**Finding the share of Be replaced by Mg that gives Be5CdTe6 (P31m) a chosen lattice parameter a**

For Be5CdTe6 (P31m), which share of Be replaced by Mg gives a lattice parameter a of 7.517 Å, within 0.040 Å? We answer this with calculations in the unnamed code, using PBEsol. Calculations can be run only at the following settings: 0, 20, 60, 80 and 100 %.

The search starts at 0 %. The result there is 7.014 Å. With the first run already at an end of the range and its value too low, there was just one direction left to go. Moving that way to 20 % gave 7.178 Å.

A linear estimate from the last two runs puts the target at roughly 61 %. We therefore run at 60 %, the closest available setting, and obtain 7.503 Å. Since this is close enough to 7.517 Å, the search ends at this point.